My aim is a crystal among 9 crystals that contain niobium with a formation energy of -2.89 eV/atom, give or take 0.09 eV/atom. I run PBE calculations in CP2K for one candidate after another.

Before choosing, I collected the mean nearest-neighbour distance of each candidate from earlier calculations, as shown in the following table.

```
candidate              mean nearest-neighbour distance (Å)
NaNbN2 (R-3m)                                       2.2236
Nb2W2Si7Ge (Pm)                                     2.6459
ZrNbO4 (Pc)                                         2.0726
Lu2TaNbSi4O16 (P-4m2)                               1.7264
NbVN2 (Ama2)                                        2.1259
Nb2CN (Imm2)                                        2.2415
Li2Ta3NbIn2N8 (C222)                                2.1513
HfNbVN3 (Imm2)                                      2.1309
TiNbRu2O8 (P2/m)                                    1.9896
```

To choose the next candidate, I relied on earlier results for crystals that contain niobium: in these, a larger mean nearest-neighbour distance mostly comes with a higher formation energy. Starting with TiNbRu2O8, I get -1.86 eV/atom for the formation energy. The value is above the target. I therefore chose Lu2TaNbSi4O16, with its smaller mean nearest-neighbour distance of 1.7264 Å, and got -2.87 eV/atom. The calculation for Lu2TaNbSi4O16 gives -2.87 eV/atom, which meets the target. I needed two runs.